Here we look for the pressure at which the maximum atomic spin moment of NbCrN2 (R-3m) equals 1.86 μB, within 0.01 μB, based on PBE calculations in VASP. All calculations start from structures that had already been relaxed with PBEsol. Runs are available only at the following settings: 0, 5, 10, 15 and 20 GPa.

The first calculation is done at 0 GPa and comes out at 2.07 μB. Since the first value, taken at one end of the available settings, was too high, the remaining candidates all lie on a single side. Next comes 10 GPa, and it gives 1.96 μB.

From a straight line through the two latest results, the target should be reached at roughly 19.1 GPa. At 20 GPa, the nearest setting available, the result is 1.86 μB. That is within the tolerance, so the search ends here.